Which of 12 gallium-doped crystals has a substitution energy of 0.844 eV, within 0.090 eV? Candidates are calculated one at a time, using MACE-MPA-0 in MACE.

The table lists the change in volume per atom for each candidate. The values come from earlier calculations.

```
candidate   crystal structure                      defect  change in volume (%)
Si3GeC2                 I-4m2  Ga-doped, cell of 30 atoms                   0.9
BeF2                   P3_121  Ga-doped, cell of 27 atoms                   6.9
Si9Ge                     R3m  Ga-doped, cell of 40 atoms                   0.6
ZrSiC2                   P3m1  Ga-doped, cell of 32 atoms                   1.3
Ba5Sn3                 I4/mcm  Ga-doped, cell of 32 atoms                   0.4
Si3Ge3N8                  P-6  Ga-doped, cell of 28 atoms                   0.5
SnGeSiC                P6_3mc  Ga-doped, cell of 32 atoms                  −0.3
CdSnO3                    R32  Ga-doped, cell of 30 atoms                  −2.2
Ge2SnTeSe2               P3m1  Ga-doped, cell of 24 atoms                  −1.6
MgZnTe2                 P-4m2  Ga-doped, cell of 32 atoms                  −0.4
ZnSnO3                    R-3  Ga-doped, cell of 40 atoms                  −0.4
MgBe3O4                 I-42m  Ga-doped, cell of 64 atoms                  −0.5
```

Among gallium-doped crystals, a larger change in volume per atom mostly goes with a higher substitution energy. Earlier results show this. The choice of candidate follows it.

The search starts with Ga-doped ZnSnO3. The result is −0.518 eV. This undershoots. The search turns to Ga-doped ZrSiC2, whose change in volume per atom is larger at 1.3 %. The result is 0.909 eV. This is the crystal that was looked for. The search took two runs.